The task is to find the biaxial strain in the (001) plane that brings the mean nearest-neighbour distance of VGa (Cmcm) to 2.5008 Å. A deviation of up to 0.0020 Å is accepted. We use r2SCAN in the unnamed plane-wave code. The calculations can be done at -1.5, -0.75, 0, +0.75 and +1.5 % only.

The search begins at 0 %, with a result of 2.5277 Å.

The value so far is too high. It is known that stretching a crystal usually moves its atoms apart. The next run therefore used -1.5 % and gave 2.5004 Å. The value falls within the tolerance. The search took two runs in all.